Objective: a change in volume per atom of -3.83 % ± 0.10 % for VSnAs2Cl2 (P2/m), reached by adjusting the pressure. Method: rVV10, run in the unnamed plane-wave code. No settings other than 0.5, 1, 1.5 and 2 GPa can be run.

Run 1 at 0.5 GPa: -1.06 %.
With 1 GPa, the next run gives -2.08 %. This follows from the first run, which used the outermost setting and returned a value that was too high, so only one side of the range was left to search.
A straight line through the last two runs reaches the target at about 1.86 GPa. The nearest available setting, 2 GPa, gives -3.89 %.
That meets the target of -3.83 % within the set tolerance, so no further runs are needed.